Which of 9 crystals that contain phosphorus has an effective hole mass of 0.242 mₑ, within 0.010 mₑ? Candidates are run in turn with WC in FLEUR MaX-R8.1. Prior to these calculations, all structures had been relaxed with r2SCAN.

Earlier calculations give the following values of minimum direct gap for the candidates.

```
candidate             minimum direct gap (eV)
Ca2AuP (Heusler)                        0.367
AlP (wurtzite)                          2.338
ScNiP (half-Heusler)                    1.343
BP (zinc blende)                        3.397
InP (wurtzite)                          0.525
NbFeP (half-Heusler)                    1.254
Sr2AuP (Heusler)                        0.876
KSnP (P6_3mc)                           0.789
BP (wurtzite)                           2.726
```

Guiding rule, from earlier results for crystals that contain phosphorus: the minimum direct gap and the effective hole mass mostly rise together, so a larger minimum direct gap points to a larger effective hole mass.

NbFeP is calculated first and gives 0.886 mₑ. Too high. Moving to a smaller minimum direct gap, InP (0.525 eV) is calculated and yields 0.130 mₑ. A straight line through the last two results puts the target at a minimum direct gap of about 0.633 eV. Of the remaining candidates, KSnP (0.789 eV) is nearest. It gives 0.399 mₑ. Search closed without a match. From the results so far and the rule guiding the search, the wanted crystal should have a minimum direct gap between 0.525 eV and 0.789 eV, yet none of the untried candidates falls in that range. The closest result was that of InP, at 0.130 mₑ.